**The ionisation energy of films with (11-20) faces: looking for a match**

The task is to find, among 12 films with (11-20) faces, one whose ionisation energy equals 5.4 eV to within 0.1 eV. Candidates are calculated one after another with PBE, using VASP.

The table below lists the candidates together with their band gap, as obtained in earlier calculations.

| candidate | crystal structure | film | band gap (eV) |
|---|---|---|---|
| Cd2TeS(11-20) | – | 8 Å, Te at the surface | 1.8 |
| Ba2AgAuBi2(11-20) | P-6m2 | 10.0 Å | 0.3 |
| SiC3(11-20) | R3m | 4.3 Å | 0.5 |
| InAlN2(11-20) | R3m | 10.0 Å | 0.8 |
| Al3GaSb3As(11-20) | R3m | 4.3 Å | 1.5 |
| InAgS2(11-20) | R-3m | 7.6 Å | 2.6 |
| AlGaInAs3(11-20) | P3m1 | 10.4 Å | 0.9 |
| LiBC(11-20) | P6_3/mmc | 4.1 Å | 0.3 |
| Ga3SbAs2(11-20) | P3m1 | 4.2 Å | 1.3 |
| Cd2Si2BiAs3(11-20) | – | 8 Å, Bi at the surface | 0.2 |
| LiGaSe2(11-20) | R3m | 16.2 Å | 0.7 |
| CdHgTeSe(11-20) | R3m | 4.6 Å | 1.6 |

Among films with (11-20) faces, previous calculations indicate that a larger band gap usually goes with a higher ionisation energy. This trend informs which candidate to examine next. The first calculation, for SiC3(11-20), yields 4.7 eV. The result falls short of the target, and the search turns to a larger band gap. The choice is AlGaInAs3(11-20), at 0.9 eV, which yields 5.0 eV. The target should lie near a band gap of 1.4 eV, by a straight line through the last two results. Ga3SbAs2(11-20) has 1.3 eV, the nearest value left. The calculation gives 5.1 eV. A linear estimate from the last two results gives a band gap of about 2.5 eV. InAgS2(11-20) is nearest among those left. Its band gap is 2.6 eV, and it gives 6.4 eV. Linear estimation gives a band gap of about 1.6 eV for the target. Among the candidates left, CdHgTeSe(11-20) lies nearest at 1.6 eV, and its result is 5.4 eV. The result identifies this crystal as the one sought, which concludes the search.